## Which biaxial strain in the (11-20) plane gives Al3Ga2InN6 (P3m1) the wanted density

Goal: a density of 5.07 g/cm³ for Al3Ga2InN6 (P3m1), within 0.01 g/cm³, by choice of biaxial strain in the (11-20) plane. The runs are done with MACE-MPA-0 in MACE. The calculations can be set up for the following settings and no others: -2.4, -1.6, -0.8 and 0 %.

Starting at 0 % gives 4.92 g/cm³. It is known that stretching a crystal usually lowers its density. The value so far is too low, so the next run uses −1.6 %, with a result of 5.02 g/cm³.

The linear estimate from the last two runs is about −2.40 %. We use the closest setting, −2.4 %, and get 5.07 g/cm³. This falls within the tolerance. The search is complete after three runs.

The following table summarizes every run in the order in which it was performed.

| strain (%) | density (g/cm³) |
|---|---|
| 0 | 4.92 |
| −1.6 | 5.02 |
| −2.4 | 5.07 |